I looked for the biaxial strain in the (0001) plane that gives Fe4Si3Ge (R3) a density of 6.73 g/cm³, allowing 0.02 g/cm³ either way. The calculations use PBE in VASP. The available runs cover -2, -1, 0, +1 and +2 % and nothing in between.

I start at +1 % and get 6.83 g/cm³. With the value too high, I used what is known from physics: stretching a crystal usually lowers its density. That pointed me to +2 %, and the run gave 6.74 g/cm³. That is close enough, so no further runs were needed.